To find the strain along [100] under uniaxial stress at which ThFe2Si2 (I4/mmm) has a mean nearest-neighbour distance of 2.4156 Å (within 0.0020 Å), I did a series of r2SCAN runs with the unnamed code. The calculations can only be run at -3.6, -2.4, -1.2 and 0 %.

Starting at 0 %, I obtained 2.4434 Å. Because stretching a crystal usually moves its atoms apart, a value that is too high tells you which side of the range to search. I therefore went to -2.4 % and got 2.4167 Å. That falls within the tolerance, so no further runs were needed.